**Setting the band gap of CdSe (wurtzite) by varying the thickness of a film with (10-10) faces**

Using WC in SIESTA, we search for the thickness of a film with (10-10) faces at which the band gap of CdSe (wurtzite) equals 1.301 eV, give or take 0.040 eV. Calculations are available only at 3.7, 7.5, 11.2 and 14.9 Å, so the answer has to be one of these settings.

The search opens with a run at 3.7 Å, which gives 1.962 eV.

Too high at the outermost setting: the remaining candidates all lie on one side. Moving to 7.5 Å, we obtain 1.475 eV.

The last step went the right way but not far enough, so we move on to 14.9 Å. It gives 1.155 eV.

The results at 7.5 Å and 14.9 Å bracket the target. A run at 11.2 Å, between them, yields 1.290 eV.

That is close enough to 1.301 eV, and the search stops after four runs.